Worked example: which of the films with (100) faces that contain oxygen has the wanted electron affinity

There are 9 candidates, all of them films with (100) faces that contain oxygen. We want one with an electron affinity of 3.344 eV, accurate to 0.100 eV. The calculations use RPBE, run in VASP 6.6.1. All crystal structures had been optimized with PBEsol before the calculations. For each candidate, the band gap is known from earlier work. We list them here.

```
candidate       crystal structure    film  band gap (eV)
HfO2(100)                  Pca2_1   7.8 Å           4.17
GeO2(100)                P4_2/mnm  11.1 Å           2.11
ZrSiO4(100)                 I-4m2   3.7 Å           3.86
Sr2HfTiO6(100)               I4/m  11.2 Å           3.08
GaInO3(100)                  C2/m  12.7 Å           1.97
YScO3(100)                   C2/m  17.5 Å           3.85
TiO2(100)                P4_2/mnm   6.9 Å           2.15
Nb2O5(100)                   Pmmn   9.5 Å           2.06
NbGaO4(100)                  C2/m  17.9 Å           3.35
```

Earlier results for films with (100) faces that contain oxygen show a trend. Those with a larger band gap mostly have a smaller electron affinity. We use this to guide the choice.

First we take GaInO3(100). Its electron affinity is 4.541 eV. We are above the target. We therefore move to a larger band gap. The candidate NbGaO4(100) has 3.35 eV and gives 4.183 eV. This is too high. So we choose a crystal with a larger band gap: ZrSiO4(100), with 3.86 eV. It gives 3.321 eV. This lies within the tolerance. The search therefore stops at this crystal.